**On the biaxial strain in the (001) plane required for a given in-plane stress of Fe2Co3Ni3 (P4mm)**

The task is to find the biaxial strain in the (001) plane at which the in-plane stress of Fe2Co3Ni3 (P4mm) reaches 1.355 GPa, within 0.100 GPa. This is answered by calculations with EAM in LAMMPS 22 Jul 2025. Only the settings -3, -1.5, +1.5 and +3 % are available for the runs.

At −1.5 %, the first calculation yields −2.271 GPa. The result so far is too low, and since more stretching needs more tensile stress, the setting +1.5 % is the appropriate next step. It gives 1.420 GPa. At +1.5 %, the value of 1.420 GPa meets the target of 1.355 GPa, and the search is complete after two runs. If interpolated between the runs, the setting for exactly 1.355 GPa is about +1.45 %.